At which pressure does the band gap of KCl (rock salt) reach 8.570 eV, within 0.040 eV? Calculations with G0W0@PBE in ABINIT answer this. All calculations start from structures that had been relaxed with r2SCAN. Runs can only be done at 0, 2, 4 and 8 GPa. Nothing in between is available.

The first run, at 0 GPa, gives 8.114 eV.
Run 1 was at an end of the available range. The value was too low. The search continues on the one remaining side. Setting 2 GPa gives 8.345 eV.
A straight line through the last two runs reaches the target at about 3.9 GPa. The nearest available setting is 4 GPa, which gives 8.557 eV.
This lies within the tolerance, and the search ends.